We look for the biaxial strain in the (001) plane that gives YSc2N3 (I4/mmm) a mean nearest-neighbour distance of 2.2347 Å, within 0.0005 Å. Each run is a BLYP calculation in Quantum ESPRESSO. Runs were possible at a fixed set of settings only. These were 0, +0.8, +1.6 and +2.4 %.

We start at 0 %. The result is 2.2440 Å. With +1.6 %, the value is 2.2422 Å. This setting comes next because the first run, at one end of the range, gave a value that was too high. Only one side was left to try. The change helped but fell short. A run further along, at +2.4 %, gives 2.2345 Å. That meets the target of 2.2347 Å. The answer is +2.4 %, with 2.2345 Å, found after three runs. Exactly 2.2347 Å would lie near +2.379 %, if we interpolate between the runs.